Finding the biaxial strain in the (0001) plane that gives NbN (NiAs type) a set strain normal to the plane

Find, with PET-OMat-S in UPET 0.3.1, the biaxial strain in the (0001) plane that gives NbN (NiAs type) a strain normal to the plane of 0.583 % within 0.060 %. The search is restricted to the settings -1, -0.5, +0.5 and +1 %.

The first run, at -0.5 %, gives 0.291 %. So far the value is too low, and a crystal that is stretched in a plane usually gets thinner across it. This points to -1 %, giving 0.582 %. This is within the tolerance of the target, so the search ends.